**A crystal of required median optical transition energy, sought among crystals that contain scandium**

The 10 crystals that contain scandium considered here are calculated one at a time with PBEsol in VASP, until one gives a median optical transition energy of 4.3 eV within 0.1 eV.

Earlier calculations give the band gap of every candidate, as set out in the following table.

| candidate | structure | band gap (eV) |
|---|---|---|
| Sc2AlAg3O6 | C2/m | 1.97 |
| YScC3N6 | Cm | 2.01 |
| La2ScAlO6 | R-3 | 4.39 |
| Sc2CuAgS4 | P222_1 | 1.25 |
| Sc2CuAgS4 | I-4 | 1.30 |
| Sc2In2As3F3 | C2 | 0.17 |
| ScAg2BiS4 | P2/m | 0.56 |
| Sc2In2P3F3 | C2 | 0.36 |
| LuScC3N6 | Cm | 1.93 |
| ScAgO2 | R-3m | 2.19 |

Earlier results for crystals that contain scandium show that those with a larger band gap mostly have a higher median optical transition energy. This guides the choice of candidate.

Starting with Sc2In2P3F3, one obtains 2.9 eV. The result falls short of the target. The next candidate is therefore Sc2CuAgS4 (I-4), whose band gap is larger at 1.30 eV, and it yields 3.9 eV. A linear estimate from the last two results places the target near a band gap of 1.68 eV. The closest remaining candidate is LuScC3N6, at 1.93 eV, which yields 6.1 eV. The band gap of the wanted crystal should lie between 1.30 eV and 1.93 eV, on the evidence of the results so far and the rule behind the search. No untried candidate is to be found there, so the search stopped after three runs. The nearest result was 3.9 eV, for Sc2CuAgS4 (I-4).